Adjusting biaxial strain in the (001) plane to reach a target density for PdPt4 (C2/m)

Question: at which biaxial strain in the (001) plane does the density of PdPt4 (C2/m) reach 18.81 g/cm³, within 0.01 g/cm³? Answered with MACE-MPA-0 calculations in MACE. Runs are limited to -1, -0.5, 0, +0.5 and +1 %.

The first run, at 0 %, gives 18.86 g/cm³. The last result is too high, and stretching a crystal usually lowers its density. The next run therefore uses +1 % and gives 18.74 g/cm³.

The last two points put the target near +0.42 % on a straight line. Run at +0.5 %, the nearest available, gives 18.80 g/cm³. This meets the target within the tolerance, and no further runs are needed.

All runs described above are listed below in the order in which they were made.

\begin{tabular}{lr}
\hline
strain (\%) & density (g/cm³) \\
\hline
0 & 18.86 \\
1 & 18.74 \\
0.5 & 18.80 \\
\hline
\end{tabular}